Which strain along [001] under uniaxial stress gives ZrHfO4 (P-4m2) a minimum optical phonon frequency of 80.1 cm⁻¹, within 1.0 cm⁻¹? Each run is a PBEsol calculation in VASP. Calculations can be done at 0, +1.2, +2.4 and +3.6 % only.

Initial setting 0 % gives 98.3 cm⁻¹. First run at an extreme setting: the value is too high. All remaining settings lie on one side of it. Next is +1.2 %, with a result of 88.5 cm⁻¹. Drawing a straight line through the last two results gives about +2.2 %. +2.4 % is the nearest setting and yields 79.5 cm⁻¹. This is within the tolerance, so the search ends.